**Finding the biaxial strain in the (0001) plane that gives Zn2SeS (P3m1) the mean nearest-neighbour distance we want**

We run VASP with PBE+U on Zn2SeS (P3m1) and change the biaxial strain in the (0001) plane until the mean nearest-neighbour distance lands on 2.3713 Å, within 0.0007 Å. The runs are limited to -0.5, 0, +0.5 and +1 %, and nothing in between.

Running first at 0 %, we get 2.3752 Å.

Right now we are too high. Here the physics helps: stretching a crystal usually moves its atoms apart. That points us to -0.5 %, which gives 2.3709 Å. So -0.5 % is our answer, with 2.3709 Å. It takes two runs to get there.